Our target is a mean nearest-neighbour distance of 2.0164 Å for Zr2HfTiO8 (P-4m2), within 0.0006 Å. We vary the pressure and calculate each setting with PET-MAD-S 1.6 in UPET. The answer has to come from a fixed set of settings, because runs are possible only at 0, 4, 8 and 16 GPa.

We begin at 0 GPa, which gives 2.0214 Å. The last value is too high, and pressure usually brings the atoms closer together. So we step to 8 GPa, where the calculation returns 2.0149 Å.

Since 0 GPa and 8 GPa bracket the target, we try 4 GPa, which lies between them, and get 2.0181 Å. The search ends without a match. Between the neighbouring settings 4 GPa and 8 GPa the result crosses 2.0164 Å, yet both miss the tolerance. 8 GPa gives the nearest value, 2.0149 Å, and the crossing lies at about 6.1 GPa by linear interpolation.